# Search over pressure for a target minimum optical phonon frequency of NiAs (NiAs type)

Which pressure gives NiAs (NiAs type) a minimum optical phonon frequency of 154.0 cm⁻¹ within 2.0 cm⁻¹? Calculations with PET-MAD-S 1.6 in UPET answer this. Runs are restricted to 0, 5, 10 and 15 GPa, with no intermediate settings possible.

The first run, at 0 GPa, gives 113.6 cm⁻¹. At the end of the range, the first run fell short of the target. That leaves the settings on one side only. With 5 GPa, the result is 128.2 cm⁻¹. By a linear estimate, the target lies at about 13.8 GPa. The next run uses 15 GPa, the nearest available, and gives 153.4 cm⁻¹. This meets the target within the tolerance, which ends the search.